The aim was to find the biaxial strain in the (010) plane at which the minimum direct gap of Si3GeO8 (C2/m) reached 6.629 eV within 0.030 eV. This was determined from GLLB-SC calculations in GPAW. These calculations were performed on structures previously relaxed with r2SCAN. The grid of settings comprised -1, 0, +1 and +2 % only.

The first run, at 0 %, gave 6.553 eV. The result fell short of the target. With only one point available, the direction of change was unknown, and a further run at -1 % gave 6.692 eV. Although the target of 6.629 eV fell between the results of the adjacent settings -1 % and 0 %, neither was within the tolerance. The nearest result was 6.692 eV, obtained with -1 %. Interpolating linearly gave an estimate of about -0.5 % for the target.